At which biaxial strain in the (001) plane does the minimum direct gap of ZnO (rock salt) reach 3.272 eV, within 0.007 eV? G0W0@PBE calculations in ABINIT are used to find out. Before the property calculations, each structure was relaxed with PBEsol. Runs are available only at -1, -0.5, 0, +0.5 and +1 %.

A first calculation at -1 % yields 3.420 eV. With the first run at an end of the range and its result too high, the remaining candidates lie on one side. 0 % is run next and gives 3.397 eV. The change was in the right direction but too small. Going further, to +0.5 %, gives 3.335 eV. From the last two runs, a straight line places the target at roughly +1.01 %, so the nearest available setting, +1 %, is run next and gives 3.276 eV. The result matches the target of 3.272 eV within the tolerance, so the search stops after four runs.